Our task concerns MnFeBr6 (R3). We look for the biaxial strain in the (0001) plane at which its mean nearest-neighbour distance is 2.5090 Å, within 0.0008 Å. The calculations use rev-vdW-DF2 and run in VASP. Only the following settings can be chosen for a run: 0, +1.2, +2.4 and +3.6 %.

We begin at 0 %. The first run gives 2.5032 Å. The current value is too low. Here the physics helps, since stretching a crystal usually moves its atoms apart. The next setting is therefore +2.4 %. It gives 2.5136 Å. A straight line through the two latest points crosses the target at roughly +1.3 %. So we go to +1.2 %, the nearest setting. This gives 2.5087 Å. The result is close enough to the target of 2.5090 Å. We can stop the search now.

Every run we made so far appears in the table below. The runs are listed from first to last.

```
strain (%)	mean nearest-neighbour distance (Å)
0	2.5032
2.4	2.5136
1.2	2.5087
```